At what biaxial strain in the (0001) plane is the minimum direct gap of Sn4TeS7 (P3m1) 1.506 eV, to within 0.020 eV? We find out with HSE06+D3(BJ) calculations in VASP 6.6.1. The geometries are those relaxed beforehand with r2SCAN+D3(BJ). Runs are possible only at -1.5, 0, +1.5 and +3 %.

A run at 0 % opens the search with 1.555 eV. The value is too high. To learn which way it moves, we run at +3 % as well and obtain 1.713 eV.

The last two runs, joined by a straight line, point to about -0.9 %. The next run, at -1.5 %, the nearest available setting, gives 1.454 eV. -1.5 % and 0 % sit next to each other in the list of settings. Their results enclose 1.506 eV, but each misses it by more than the tolerance. The search stops here with 0 % as the closest, at 1.555 eV. A straight line between the two points crosses the target near -0.7 %.